Screening crystals of two elements for a given minimum direct gap

Among 11 crystals of two elements, which has a minimum direct gap of 1.6 eV, within 0.3 eV? To find out, we calculated the minimum direct gap of one candidate at a time with GLLB-SC in GPAW. We did not relax the structures again. They had already been relaxed with LDA.

We list below the mean atomic mass of all candidates, which is known beforehand.

| candidate | structure | mean atomic mass (u) |
|---|---|---|
| GeO2 | P3_121 | 35 |
| Si3N4 | P31c | 20 |
| SnO2 | P4_2/mnm | 50 |
| SiSn | R-3m | 73 |
| GeO2 | P4_2/mnm | 35 |
| ZrO2 | P4_2/nmc | 41 |
| TiO2 | C2/m | 27 |
| PbS | rock salt | 120 |
| SiC | R-3m | 20 |
| AlP | wurtzite | 29 |
| TiO2 | Fd-3m | 27 |

Among crystals of two elements, a higher mean atomic mass mostly goes with a smaller minimum direct gap, according to earlier results. This guides which candidate to try next. The search begins with Si3N4. Its minimum direct gap is 7.7 eV. Since the result is too high, we moved to a higher mean atomic mass and calculated PbS (120 u), obtaining 0.8 eV. The value lies below the target. A crystal with a lower mean atomic mass is therefore next: SiSn, whose mean atomic mass is 73 u. It gives 1.0 eV. Too low a value calls for a lower mean atomic mass. The next candidate is SnO2, at 50 u, and it gives 3.3 eV. After four runs, the search was stopped without a match. Read together with the selection rule, the computed values point to a mean atomic mass between 50 u and 73 u, but none of the remaining candidates lies in that range. Of all results, that of SiSn came closest, at 1.0 eV.